The aim is a volume per atom of 10.985 Å³ for Mn2CrNi3P3 (Amm2), with a tolerance of 0.010 Å³. The required biaxial strain in the (010) plane is located by a series of PBEsol calculations in VASP. The settings considered here are restricted to -3, -2, -1 and 0 %.

The first run, at 0 %, yields 11.046 Å³. It is known that stretching a crystal usually gives it more volume. With the current value too high, the calculation was therefore repeated at -1 %, which yielded 10.982 Å³.

The search ends at -1 %, which gives 10.982 Å³ and satisfies the target, after two runs. By interpolation between the runs, the target of exactly 10.985 Å³ is placed at about -0.95 %.